The mean nearest-neighbour distance of Al6Ni (R-3m) should come to 2.6624 Å, within 0.0020 Å. The question is which biaxial strain in the (0001) plane achieves this, and SevenNet-l3i5 calculations in SevenNet settle it. Runs were possible at a fixed set of values, namely -3.6, -2.4, -1.2 and 0 %.

The search begins at 0 %, which gives 2.6681 Å. A known effect guides the next step: stretching a crystal usually moves its atoms apart. The value so far is too high. So the search moves to -1.2 %. That run gives 2.6622 Å. It lies within the tolerance of the target. No further run is needed. By interpolation, the value would hit 2.6624 Å exactly at roughly -1.16 %.